A target estimated Vickers hardness among crystals of space group R3m

Among 11 crystals of space group R3m, the aim is to find one with an estimated Vickers hardness of 6.59 GPa, within 0.20 GPa, by calculating the estimated Vickers hardness with PET-MAD-S 1.6+D3(BJ) in UPET 0.3.1 for one candidate after another.

Values of the mean nearest-neighbour distance for all candidates are available from earlier calculations and appear below.

| candidate | mean nearest-neighbour distance (Å) |
|---|---|
| Al5Sb2P3 | 2.4348 |
| GaBP2 | 2.0652 |
| Al3GaAs3P | 2.4130 |
| Al2AsP | 2.3845 |
| Al2Ga2InAs5 | 2.4568 |
| AlGa3Sb3As | 2.5656 |
| Al2SbAs | 2.5109 |
| Al7Sb4P3 | 2.4802 |
| AlIn4Sb5 | 2.7643 |
| AlGa3In3As7 | 2.4797 |
| Al2PN | 2.0158 |

Earlier results for crystals of space group R3m show that those with a larger mean nearest-neighbour distance mostly have a lower estimated Vickers hardness, which guides the choice among these candidates. First comes AlIn4Sb5, with an estimated Vickers hardness of 3.34 GPa. Next, because the value is too low, comes Al7Sb4P3, whose mean nearest-neighbour distance of 2.4802 Å is smaller. Its result is 5.02 GPa. Too low a result calls for a smaller mean nearest-neighbour distance, and Al2AsP, with 2.3845 Å, gives 6.61 GPa. The crystal thus meets the target within the tolerance, and the search ended.